Finding a crystal with a given electron affinity among films that contain tellurium

The search covers 8 films that contain tellurium, with the goal of an electron affinity of 3.790 eV within 0.040 eV. One candidate at a time is calculated with PBE+D3(BJ), run in Quantum ESPRESSO 7.5. Structural relaxation was carried out in advance with PBEsol, and the values were calculated for those structures.

Earlier calculations provide the band gap for every candidate. These values are collected in the following table.

```
candidate,crystal structure,film,band gap (eV)
ZnCdHgTe3(11-20),P3m1,9.0 Å,1.20
HgTe(10-10),wurtzite,16.0 Å,0.20
CdHg4Te4Se(11-20),R3m,9.1 Å,0.73
CdTe(110),zinc blende,11.4 Å,1.36
MgTe(11-20),wurtzite,20.5 Å,2.61
InAgTeS(11-20),R3m,4.0 Å,2.53
AlCuTe2(110),I-42d,4.2 Å,1.73
Li2Ga2TeS3(11-20),–,"8 Å, Te at the surface",1.73
```

The search is guided by a trend seen in earlier results for films that contain tellurium, where a larger band gap mostly comes with a smaller electron affinity.

1. For ZnCdHgTe3(11-20), the first candidate, the result is 3.870 eV.
2. The value is above the target. The next candidate therefore has a larger band gap: CdTe(110), at 1.36 eV, gives 3.817 eV.

This crystal meets the requirement, and the search is complete after two runs.